Using PBE in Quantum ESPRESSO, we work through 10 crystals of space group Cmmm that contain oxygen, one at a time, in search of a band gap of 2.8 eV within 0.1 eV. For each candidate, the mean nearest-neighbour distance is already known from earlier calculations:

```
candidate  mean nearest-neighbour distance (Å)
MgZnO2                                   1.968
Y3NbO7                                   2.103
VGeO4                                    1.913
LaTaO4                                   2.061
KLaCrO4                                  2.099
RuPbO4                                   2.025
MoTe2O9                                  1.920
TiRuO4                                   1.973
Ba2Cl2O                                  2.870
BaSrZr2O6                                2.241
```

Among crystals of space group Cmmm that contain oxygen, a larger mean nearest-neighbour distance mostly goes with a larger band gap, according to earlier results. The search uses this to pick the next candidate.

We begin with MoTe2O9, which gives 0.2 eV.

This is too low, so we turn to a crystal with a larger mean nearest-neighbour distance: BaSrZr2O6, with 2.241 Å, which gives 3.2 eV.

A straight line through the last two results crosses the target at a mean nearest-neighbour distance near 2.198 Å. We therefore calculate Y3NbO7, whose mean nearest-neighbour distance of 2.103 Å is closest, and get 2.7 eV.

This crystal meets the target of 2.8 eV, and the search stops.